This search looks for the pressure that gives TaMo7 (C2/m) a lattice parameter a of 5.438 Å, within 0.005 Å. All runs use EAM in LAMMPS 22 Jul 2025. The available settings are 0, 4, 8 and 16 GPa. No others can be run.

Run 1, at 0 GPa: 5.481 Å. Current value: too high. Since pressure usually shortens the lattice parameters, the search moves toward 8 GPa. The run at 8 GPa gives 5.429 Å. Since the target is between the values at 0 GPa and 8 GPa, the run goes to 4 GPa. It gives 5.454 Å. The target of 5.438 Å is not met by any setting. It lies between the results for 4 GPa and 8 GPa. Both miss the tolerance. 8 GPa gives the closest value, 5.429 Å. Interpolation suggests about 6.6 GPa.

Each run from the steps above is listed here. The order is the order of the runs.

| pressure (GPa) | a (Å) |
|---|---|
| 0 | 5.481 |
| 8 | 5.429 |
| 4 | 5.454 |